Among 9 sheets that contain tellurium, a crystal with an energy above the bulk of 0.280 J/m², within 0.003 J/m², was sought. Candidates were calculated one after another with PBE+D3 in CP2K.

Values of the layer spacing for all candidates came from earlier calculations and are shown below.

| candidate | form | layer spacing (Å) |
|---|---|---|
| Bi3SbTe6 | 2 layers | 10.2993 |
| BiSbTe3 | 2 layers | 10.2481 |
| Sb4Te3Se2S | 2 layers | 9.8870 |
| BiSbTe2Se | 2 layers | 10.1075 |
| Bi2Te3 | 3 layers | 10.2334 |
| GaTe | 2 layers | 8.4367 |
| In2TeSe | 2 layers | 8.6599 |
| GaInTeSe | 2 layers | 8.4743 |
| Sb2Te3 | 3 layers | 10.0480 |

For sheets that contain tellurium, a larger layer spacing had mostly coincided with a higher energy above the bulk in earlier results, so candidates were selected with this in mind.

The calculation for BiSbTe2Se, the first candidate, gave 0.357 J/m².

Since the result was too high, the next candidate was chosen with a smaller layer spacing. This was GaTe (8.4367 Å), which gave 0.280 J/m².

The search therefore ended with this crystal, which came within the tolerance of the target.